A crystal with a chosen Fermi velocity among crystals that contain zinc

One candidate at a time, vdW-DF calculations in SIESTA 5.4.2 give the Fermi velocity of 8 crystals that contain zinc, until one reaches 3.3 ×10⁵ m/s within 0.3 ×10⁵ m/s. All structures were taken after a relaxation with PBEsol.

For every candidate, the mean atomic mass is known in advance:

```
candidate         mean atomic mass (u)
ZnCdPt2 (P4/mmm)                141.99
ZnTlPt2 (P4/mmm)                164.98
LaZnPt2 (P4/mmm)                148.61
Ti2ZnPt (P4/mmm)                 89.05
Ti2ZnAg (P4/mmm)                 67.25
ZnAgPt2 (P4/mmm)                140.85
ZnAu (NiAs type)                131.18
Ti2ZnPd (P4/mmm)                 66.88
```

The choice of candidate follows a pattern seen earlier for crystals that contain zinc. Where the mean atomic mass is higher, the Fermi velocity is mostly higher as well.

Starting with ZnTlPt2, we obtain a Fermi velocity of 5.3 ×10⁵ m/s.

The result is above the target. We turn to ZnCdPt2, whose mean atomic mass is lower at 141.99 u, and obtain 10.9 ×10⁵ m/s.

Contrary to the expectation from its mean atomic mass, ZnCdPt2 is further from the target. We continue with this in mind. Since the value exceeds the target, Ti2ZnPd follows, with a lower mean atomic mass of 66.88 u. It yields 2.6 ×10⁵ m/s.

Based on a straight line through the last two values, the target lies at a mean atomic mass of approximately 73.21 u. The closest candidate not yet calculated is Ti2ZnAg, at 67.25 u, and its result is 3.2 ×10⁵ m/s.

After four runs, Ti2ZnAg gives 3.2 ×10⁵ m/s and meets the target.